This workflow searches 11 films with (001) faces that contain indium for one whose surface energy equals 0.51 J/m² to within 0.04 J/m², calculating candidates one after another with PBEsol in VASP 6.6.1. Each candidate's mean nearest-neighbour distance has been calculated before, and the table below summarizes these results.

| candidate | crystal structure | film | mean nearest-neighbour distance (Å) |
|---|---|---|---|
| In(001) | bcc | 11.2 Å | 3.18 |
| In2Cd(001) | C2/m | 7.6 Å | 3.19 |
| InAs(001) | rock salt | 8.5 Å | 2.79 |
| MgInBr3(001) | Pnma | 15.1 Å | 2.73 |
| SrIn2Pt(001) | Cmcm | 7.9 Å | 2.81 |
| Sc2InN3(001) | Immm | 14.4 Å | 2.17 |
| InS(001) | Pnnm | 5.9 Å | 2.43 |
| NbInO4(001) | P2/c | 7.7 Å | 1.93 |
| GaInO3(001) | C2/m | 11.8 Å | 1.90 |
| ScInN2(001) | I4_1/amd | 6.8 Å | 2.20 |
| In2O3(001) | C2/m | 19.8 Å | 2.12 |

Since, among films with (001) faces that contain indium, the surface energy has mostly been lower where the mean nearest-neighbour distance is larger, the workflow takes this into account when choosing the next candidate.

For In2Cd(001), the first crystal calculated, the surface energy is 0.44 J/m².

The result falls short of the target, so the search moves to In(001), whose mean nearest-neighbour distance of 3.18 Å is smaller. It gives 0.53 J/m².

Since the result lies within the tolerance around the target of 0.51 J/m², this crystal is the one sought, and the search is complete.